This search targets a lattice parameter a of 3.906 Å (within 0.006 Å) for Al4SbAsP2 (Pmm2), varying the pressure. All runs use PBEsol in GPAW 26.7.0. Runs can be performed at 0, 2, 4 and 8 GPa, but not at any intermediate setting.

Our first run is at 0 GPa and gives 4.026 Å. The result so far is too high. Since pressure usually shortens the lattice parameters, we move to 4 GPa, which gives 3.961 Å. A linear estimate from the last two results points to about 7.4 GPa, so we run at 8 GPa and obtain 3.908 Å. The result falls within the tolerance, and no further runs are needed.